## Finding the biaxial strain in the (001) plane that gives Zn3Cd3SeS5 (Cm) a desired mean nearest-neighbour distance

This section seeks the biaxial strain in the (001) plane at which Zn3Cd3SeS5 (Cm) attains a mean nearest-neighbour distance of 2.3904 Å, to within 0.0006 Å, using PET-OMAD-S as implemented in UPET 0.3.1. Calculations are available only at -0.5, 0, +0.5 and +1 %, so the answer can be given only in terms of these settings.

The first setting tried is 0 %, which gives 2.3821 Å. The present value is too low. Given that stretching a crystal usually moves its atoms apart, the appropriate step is towards +0.5 %, and the run at that setting returned 2.3866 Å. Drawing a straight line through the two most recent runs places the target at roughly +0.92 %, so the next run is made at the nearest available setting, +1 %, and gives 2.3906 Å. No further calculation is required, as this result already lies within the tolerance.